Which of 12 crystals of space group P-1 that contain oxygen has a band gap of 3.3 eV, within 0.2 eV? The search answers this by calculating one candidate at a time with HSE06@PBE in GPAW 26.7.0. A prior relaxation with r2SCAN provided the structures for these calculations. The following table gives the mean atomic mass of each candidate, known beforehand.

```
candidate,mean atomic mass (u)
NaSb3H2O9,35.62
Hf3SnO8,65.18
Ca3CdC4O12,23.63
ZrHfSiGeO8,41.54
LaB2ClO4,32.50
ZrHfGe2O8,45.25
NaAs3H2O9,26.25
NaP3H2O9,17.46
MgGe2O5,31.20
NaLi3PbO4,35.00
KLi3PbO4,36.79
K4PbO4,47.51
```

Among crystals of space group P-1 that contain oxygen, a higher mean atomic mass mostly goes with a smaller band gap. The search uses this to pick candidates. Candidate 1 is Ca3CdC4O12, with a band gap of 6.1 eV. Too high a value calls for a higher mean atomic mass. The next candidate is ZrHfGe2O8, at 45.25 u. The result is 4.4 eV. The target is lower than this. A higher mean atomic mass is needed. K4PbO4, with 47.51 u, yields 3.3 eV. The tolerance is met. The search ends after three runs.